We look for the pressure at which Sn2Bi2O7 (Fd-3m) has a lattice parameter a of 10.674 Å. A result within 0.005 Å of this counts as a match. All runs use SevenNet-0 in SevenNet. The settings available to us are limited to 0, 1.5, 3 and 4.5 GPa, so the search has to stay within these values.

As a starting point we choose 0 GPa, and the calculation gives 10.738 Å. At this point the result is too high. Here a basic fact helps us: pressure usually shortens the lattice parameters. Following it, we choose 3 GPa for the next run and obtain 10.671 Å. That result lies within the tolerance, and we can stop here. The search took two runs.